Calculations with PBEsol in VASP are used to find the strain along [0001] under uniaxial stress at which the mean nearest-neighbour distance of CoPtO2 (R-3m) matches 1.9323 Å, with a tolerance of 0.0009 Å. Runs were possible at 0, +1, +2 and +3 % only, and the discussion below is confined to these settings.

At 0 %, the initial calculation yields a value of 1.9131 Å. At +1 %, the calculation gives 1.9193 Å. This setting was selected because the preceding value was too low and because stretching a crystal usually moves its atoms apart.

The straight line defined by the last two results crosses the target at roughly +3.1 %. The run at +3 %, the nearest setting, gives 1.9321 Å. The deviation from the target is within the tolerance. The search is accordingly complete after three runs.